## Selecting from crystals of two elements by minimum direct gap

Among 11 crystals of two elements, which has a minimum direct gap of 6.59 eV, within 0.10 eV? To find out, we calculated the minimum direct gap of one candidate at a time with PBE0+D3(BJ) in the unnamed code. All structures were taken from an earlier relaxation with PBEsol. For all candidates, the mean atomic mass is already known. The values are given in the following table.

\begin{tabular}{lrr}
\hline
candidate & structure & mean atomic mass (u) \\
\hline
Nb2O5 & Cmmm & 38 \\
MgH2 & rutile & 9 \\
Nb2O5 & I4/mmm & 38 \\
AgBr & wurtzite & 94 \\
MgH2 & Pa-3 & 9 \\
InAs & wurtzite & 95 \\
Nb2O5 & Pmmn & 38 \\
AlN & rock salt & 20 \\
MgH2 & Imma & 9 \\
Nb2O5 & P2/m & 38 \\
Cu2O & Pn-3m & 48 \\
\hline
\end{tabular}

The choice is guided by earlier results for crystals of two elements: those with a higher mean atomic mass mostly have a smaller minimum direct gap.

Starting with Nb2O5 (I4/mmm), we obtain a minimum direct gap of 3.10 eV. The result falls short of the target, which points to a crystal with a lower mean atomic mass. For MgH2 (rutile), with 9 u, the value is 6.52 eV. That matches the target of 6.59 eV, so this is the crystal sought, found after two runs.